At which share of O replaced by S does the static permittivity of BPO4 (I-4) reach 6.10, within 0.20? This is determined by calculations with PBEsol in VASP 6.6.1. No settings other than 0, 25, 50, 75 and 100 % can be run.

The search begins at 75 %, which gives 7.85.

Result too high. A second setting, 25 %, is tested to fix the direction. It gives 6.14. Result accepted: 25 % gives 6.14, after two runs in all.